The task is to find the strain along [100] under uniaxial stress at which the volume per atom of Si2GeO6 (C2) reaches 13.127 Å³, to within 0.010 Å³. Calculations with PBE in CP2K 2026.2 are used to answer it. Runs are limited to -1.5, -0.75, 0, +0.75 and +1.5 %, and no intermediate settings are available.

At 0 % the result is 13.230 Å³. The result stands too high, and stretching a crystal usually gives it more volume. On that basis -1.5 % is chosen next and gives 13.126 Å³.

The value falls within tolerance, which concludes the search after two runs. For exactly 13.127 Å³, interpolation between the runs gives a setting of about -1.486 %.